Among 11 crystals of space group Pm-3m, one with a transverse speed of sound of 3.1 km/s within 0.1 km/s is sought. Candidates are calculated one after another using PBEsol in the unnamed plane-wave code. The volume per atom of every candidate is known from earlier calculations and is given in the following table.

```
candidate  volume per atom (Å³)
Ca3GeAs                  31.936
ZnCd3O4                  12.232
HfTa3CN3                 10.798
Sn3PbSe4                 26.921
Sc3GaO                   15.918
Hf4O                     17.627
Ti3AlC                   14.197
Ca3GeN                   21.507
ZrTi3N4                  10.034
Ca3TaO4                  12.267
Ta3WC4                   10.760
```

Earlier results for crystals of space group Pm-3m show that those with a larger volume per atom mostly have a lower transverse speed of sound. This trend guides the choice of candidates.

The first candidate is ZnCd3O4, with a transverse speed of sound of 2.5 km/s. Since the result is too low, ZrTi3N4 is chosen next for its smaller volume per atom (10.034 Å³). Its calculation yields 5.6 km/s. Since the result is too high, HfTa3CN3 is chosen next for its larger volume per atom (10.798 Å³). Its calculation yields 3.4 km/s. The search ended without a match. The results so far and the rule that guided the search place the wanted crystal at a volume per atom between 10.798 Å³ and 12.232 Å³, but none of the untried candidates lies in that range. The closest result was that of HfTa3CN3, at 3.4 km/s.